## The volume per atom of Ca3Ag3Sb2P (P-6) as a function of the share of Ag replaced by Au

The aim here is to find the share of Ag replaced by Au at which Ca3Ag3Sb2P (P-6) has a volume per atom of 23.345 Å³, to within 0.010 Å³, using PET-OMat-S in UPET. Runs are only possible at the following settings: 0, 33.3, 66.7 and 100 %.

The search begins at 33.3 %, with a result of 23.427 Å³. This is too high, and a single run does not show which way to go, so a second run follows at 66.7 %. It gives 23.347 Å³. This is close enough to the target of 23.345 Å³, within the tolerance, and the search ends after two runs.